The aim is to find the biaxial strain in the (001) plane at which Y2ZnPt (P4/mmm) has a density of 8.16 g/cm³, to within 0.01 g/cm³. Each run uses PBE in the unnamed plane-wave code. No setting other than -0.5, 0, +0.5 and +1 % is available for a run.

The first run, at 0 %, gives 8.20 g/cm³. The current result is too high, and stretching a crystal usually lowers its density. This points to +1 % as the next setting. The run there gives 8.11 g/cm³. The last two runs, joined by a straight line, meet the target near +0.44 %. Of the available settings, +0.5 % is closest. It gives 8.16 g/cm³. This is within the tolerance, and the search ends.